This section seeks the biaxial strain in the (001) plane for which Ba3ZrTi2O9 (Amm2) attains a volume per atom of 13.765 Å³, allowing a deviation of 0.040 Å³. The volume per atom is calculated with r2SCAN using the unnamed plane-wave code. Runs were possible at -1, 0, +1 and +2 % only, and the discussion below is confined to these settings.

Beginning at +2 %, the first run returns 13.898 Å³.

At +1 %, the calculation gives 13.686 Å³. This setting was selected because the preceding value was too high and because stretching a crystal usually gives it more volume.

The results for the adjacent settings +1 % and +2 % bracket the target of 13.765 Å³, and no setting lies between them. Since neither result is within the tolerance, the search concludes without success. The best available setting is +1 %, which gives 13.686 Å³, while linear interpolation places the target at about +1.4 %.